## Finding the strain along [010] under uniaxial stress at which TaCoRhRu (Pmmm) reaches a set maximum zone-centre phonon frequency without LO shift

Calculations with PBEsol in VASP determine at which strain along [010] under uniaxial stress the maximum zone-centre phonon frequency without LO shift of TaCoRhRu (Pmmm) reaches 226 cm⁻¹, to within 1 cm⁻¹. Calculations are available only at -3, -1.5, 0, +1.5 and +3 %.

The first run, at 0 %, gives 232 cm⁻¹. The value lies above the target. With one point the direction is unknown, so a second run follows at +1.5 %, giving 229 cm⁻¹. A straight line through the last two runs reaches the target at about +3.0 %. The nearest available setting, +3 %, gives 226 cm⁻¹. This is within the tolerance, so the search ends.

Each run mentioned above appears in the table below, earliest first.

```json
[
  {"strain (%)": 0, "max. phonon at Γ, no LO shift (cm⁻¹)": 232},
  {"strain (%)": 1.5, "max. phonon at Γ, no LO shift (cm⁻¹)": 229},
  {"strain (%)": 3, "max. phonon at Γ, no LO shift (cm⁻¹)": 226}
]
```